This memo sets out a search for the biaxial strain in the (0001) plane giving In5As2P3 (R3m) an in-plane stress of -1.469 GPa within 0.300 GPa, using PET-OMat-S calculations in UPET 0.3.1. Calculations can only be run at the following settings: -2.4, -1.2, +1.2 and +2.4 %.

At -2.4 % the result is -3.048 GPa. The result stands too low, and more stretching needs more tensile stress. On that basis -1.2 % is chosen next and gives -1.480 GPa. That lies within tolerance, and no further runs are needed.